Goal: among 11 crystals that contain nitrogen, find one with an elastic constant C12 of 33.7 GPa (tolerance 8.0 GPa). Each candidate is calculated separately in MACE at the MACE-MPA-0 level. Each candidate already has a calculated volume per atom. These are:

```
candidate,volume per atom (Å³)
BeReN2 (P6_3/mmc),8.343
AlN (Pa-3),10.109
Hg2SiGeN4 (P3m1),13.370
AlGa2In2N5 (R-3m),10.735
Nb2WCN2 (P3m1),10.739
TiMoN (R3m),12.026
Ti2CrCN2 (P3m1),9.103
InBPN (P3m1),14.213
Zr3RuN4 (I4/mmm),11.585
MgGa2N2 (R-3m),11.917
AlBAsN (P3m1),12.725
```

For crystals that contain nitrogen, earlier results link a larger volume per atom with a lower elastic constant C12 in most cases. Candidates are picked with this in mind.

Beginning with AlBAsN gives 78.3 GPa. Since the value is too high, a crystal with a larger volume per atom is chosen next. This is Hg2SiGeN4, with 13.370 Å³, and it gives 73.5 GPa. The result is above target. Next comes InBPN, whose volume per atom is larger at 14.213 Å³, and it gives 36.4 GPa. This is the crystal that was looked for, so the search stops here.